The aim was to find the strain along [100] under uniaxial stress at which the effective hole mass of Pb7Bi4Se13 (C2/m) reached 0.785 mₑ, within 0.010 mₑ. Each run was an r2SCAN+rVV10 calculation in VASP 6.6.1. The structures used here had first been relaxed with PBEsol. The settings open to the runs were limited to -1, -0.5, 0, +0.5 and +1 %.

The first run, at -0.5 %, gave 0.632 mₑ. The value was below the target. With only one run the direction was unknown, so a second run followed at 0 %, giving 0.676 mₑ. The straight line through the two latest points met the target at about +1.24 %. At +1 %, the nearest available setting, the result was 0.792 mₑ. This met the target within the tolerance. In all, three runs were made.